# Which of the crystals that contain zirconium has the wanted band gap

Among 9 crystals that contain zirconium, we look for one with a band gap within 0.200 eV of 1.739 eV. Calculations with r2SCAN in VASP are run for one candidate at a time. The structures used here come from an earlier relaxation with LDA.

Below, each candidate is listed with its mean atomic mass, which is known beforehand.

| candidate | structure | mean atomic mass (u) |
|---|---|---|
| ZrHfO4 | I4_1/a | 55.62 |
| ZrHfSi2O8 | I-4m2 | 37.82 |
| BaZrAg2Sb4 | P4mm | 116.42 |
| ZrHfTa2W2 | Pmma | 166.55 |
| ZrMoN2 | P-6m2 | 53.80 |
| Mg2ZrGeO6 | R3 | 30.85 |
| ZrTiO4 | Cmmm | 33.85 |
| ZrSnPb2O6 | R3m | 72.03 |
| ZrHfO4 | P2_1/c | 55.62 |

In crystals that contain zirconium, as earlier results show, the band gap is mostly smaller where the mean atomic mass is higher. This points to which candidate to take. We begin with Mg2ZrGeO6. Its band gap comes out as 4.920 eV. This is too high, so the next candidate should have a higher mean atomic mass: ZrSnPb2O6, with 72.03 u. It gives 3.504 eV. The linear estimate from the last two results is a mean atomic mass of about 123.36 u. Of the crystals left, BaZrAg2Sb4, at 116.42 u, is nearest, and it gives 0.000 eV. We can now state the result of the search. Based on what has been computed and on the rule that directed the choices, the mean atomic mass we are looking for lies between 72.03 u and 116.42 u. No untried candidate falls within these limits. The closest result remains that of BaZrAg2Sb4, at 0.000 eV.